# Tuning the elastic constant C44 of ScAl3O6 (R3) by share of Al replaced by In

A series of PBEsol calculations in VASP 6.6.1 was undertaken to establish the share of Al replaced by In at which the elastic constant C44 of ScAl3O6 (R3) lies within 3 GPa of 64 GPa. The runs are restricted to 0, 33.3, 66.7 and 100 %, and no other settings are available.

The initial run was made at 33.3 % and produced 93 GPa. As the value is too high and the direction of the dependence is not yet known, a second run followed at 100 %, with the result 66 GPa. The result is within the tolerance, so no further runs are required.